Target: an effective hole mass of 0.497 mₑ for Ca4Bi2O (I4/mmm), to within 0.010 mₑ, by varying the share of Bi replaced by As. Calculations were done with r2SCAN in VASP. Only 0, 25, 50, 75 and 100 % can be used as settings for the runs.

A first calculation at 25 % yields 0.260 mₑ. Too low, but a single run gives no direction, so we added a run at 0 %. It gives 0.230 mₑ.

This went in the wrong direction. Turning to the other side, the run at 75 % gives 0.335 mₑ. Right direction, not far enough: the run at 100 % yields 0.504 mₑ. That meets the tolerance, and the search finishes after four runs.